# Finding a crystal with a given c-axis thermal expansion coefficient at 300 K among crystals that contain hafnium

I wanted to find which of 12 crystals that contain hafnium has a c-axis thermal expansion coefficient at 300 K of 5.1 ×10⁻⁶/K, within 0.2 ×10⁻⁶/K, calculating the c-axis thermal expansion coefficient at 300 K for one candidate at a time with PET-OMAD-S in UPET 0.3.1.

The shear modulus of each candidate is known from earlier calculations and is listed below.

\begin{tabular}{lrr}
\hline
candidate & structure & shear modulus (GPa) \\
\hline
Hf2TiC2N & P-3m1 & 177.40 \\
HfTaCN & P4/mmm & 152.37 \\
HfTa3C4 & P4/mmm & 161.75 \\
HfTaC2 & R-3m & 170.57 \\
HfAu2 & I4/mmm & 36.16 \\
Hf2TaC3 & P-3m1 & 173.48 \\
ZrHfN2 & P-6m2 & 149.26 \\
HfMoC2 & P-3m1 & 151.46 \\
Hf2CN & P4/mmm & 170.99 \\
HfGeS & P4/nmm & 75.20 \\
HfTaC2 & P-3m1 & 148.80 \\
HfTaC2 & P4/mmm & 168.00 \\
\hline
\end{tabular}

Earlier results for crystals that contain hafnium link the two properties: a higher shear modulus mostly means a smaller c-axis thermal expansion coefficient at 300 K. I pick the candidate accordingly.

I began with HfAu2, whose c-axis thermal expansion coefficient at 300 K I calculated as 8.2 ×10⁻⁶/K.

The result is above the target. Next came HfGeS, with a higher shear modulus of 75.20 GPa, which gave 9.3 ×10⁻⁶/K.

The result for HfGeS moved away from the target, against the rule of thumb, so shear modulus alone does not settle the matter. I continued the search. Since the value exceeds the target, I took HfTaC2 (P-3m1), whose shear modulus is higher at 148.80 GPa. The result was 6.5 ×10⁻⁶/K.

To bring the value down, I picked Hf2CN, with a higher shear modulus (170.99 GPa), and got 6.2 ×10⁻⁶/K.

The result is above the target. Next came Hf2TiC2N, with a higher shear modulus of 177.40 GPa, which gave 5.0 ×10⁻⁶/K.

With this result inside the tolerance, I have found the crystal, after five runs.